### The band gap across crystals that contain bismuth and how to locate a target value

We have 13 crystals that contain bismuth and want one with a band gap of 0.56 eV, give or take 0.10 eV. The band gap is calculated with r2SCAN, using VASP 6.6.1, for one crystal at a time. Keep in mind that the structures were not relaxed with the same method: the relaxation was done with PBE. The table below lists the mean atomic mass of each candidate, which is already known.

```
candidate,structure,mean atomic mass (u)
TaBi,I4_1md,195.0
Fe2BiSbO6,Cm,53.8
Hg3Bi2,Pn-3m,203.9
KHf2BiO6,Amm2,70.1
La2AlBiO6,R-3,61.0
LaAl2BiO6,R3,49.8
TaSi2BiO8,I-4m2,47.8
NaBiS2,P4/mmm,74.0
BaRu2Bi2,I4/mmm,151.5
B2BiAs,P-4m2,76.4
Au2PbBiP,Amm2,168.2
VBi2SbO8,P-1,59.9
TaBiAs2O10,Pm,50.0
```

For crystals that contain bismuth, earlier results give a useful rule: the mean atomic mass and the band gap mostly move in opposite directions, so a higher mean atomic mass points to a smaller band gap. We let this guide the search. We begin with VBi2SbO8, which gives 1.37 eV. Too high. We therefore choose B2BiAs, with a higher mean atomic mass of 76.4 u, and obtain 0.52 eV. That is within the tolerance, so this crystal is the one we wanted.